For KMgAs (P4/nmm), the task is to tune the biaxial strain in the (100) plane until the density is 2.933 g/cm³ to within 0.010 g/cm³. The calculations were done with PET-OMAD-S in UPET. Keep in mind that runs are only possible at -3, -1.5, 0, +1.5 and +3 %, so the answer has to be one of those settings.

Starting at −3 %, the result is 3.046 g/cm³. As the value is too high and stretching a crystal usually lowers its density, the search shifts to 0 %. That run gave 2.906 g/cm³. The target lies between the results at −3 % and 0 %, so the next run is at −1.5 %, in between. It gives 2.977 g/cm³. No setting hits the target here. −1.5 % and 0 % are neighbours, and 2.933 g/cm³ lies between their results, but neither lands within the tolerance. The closest is 0 %, with 2.906 g/cm³. A straight line between the two results reaches 2.933 g/cm³ at about −0.6 %.